### Screening of crystals that contain oxygen by maximum zone-centre phonon frequency without LO shift

To find which of 9 crystals that contain oxygen has a maximum zone-centre phonon frequency without LO shift of 844 cm⁻¹ within 10 cm⁻¹, calculations with HSE12s in the unnamed code were carried out candidate by candidate. The candidates are listed below together with their volume per atom, as determined in earlier calculations.

| candidate | structure | volume per atom (Å³) |
|---|---|---|
| AlGaAu2O4 | R-3m | 11.4 |
| NiAgO2 | R-3m | 11.5 |
| Ti2Pb2O5 | P4/mmm | 13.8 |
| RuO2 | rutile | 10.1 |
| VO2 | rutile | 9.6 |
| VO2 | P4_2/mnm | 9.6 |
| GeO2 | rutile | 9.1 |
| AlGaCu2O4 | R-3m | 10.3 |
| BaZn3O4 | Cmmm | 15.5 |

For crystals that contain oxygen, earlier results indicate that the maximum zone-centre phonon frequency without LO shift is mostly lower where the volume per atom is larger. This was taken into account when the candidates were chosen. The first candidate is AlGaAu2O4, whose maximum zone-centre phonon frequency without LO shift was calculated as 773 cm⁻¹. This result is too low, so a candidate with a smaller volume per atom was taken next: RuO2, with a volume per atom of 10.1 Å³. It gave 754 cm⁻¹. For RuO2, the value departed from the target, showing that the volume per atom is not all that matters. The search went on. As the value fell short of the target, GeO2, whose volume per atom is smaller at 9.1 Å³, was calculated next and gave 899 cm⁻¹. As the value exceeded the target, VO2 (rutile), whose volume per atom is larger at 9.6 Å³, was calculated next and gave 847 cm⁻¹. Since the result corresponds to the target of 844 cm⁻¹, this crystal was taken as the one sought.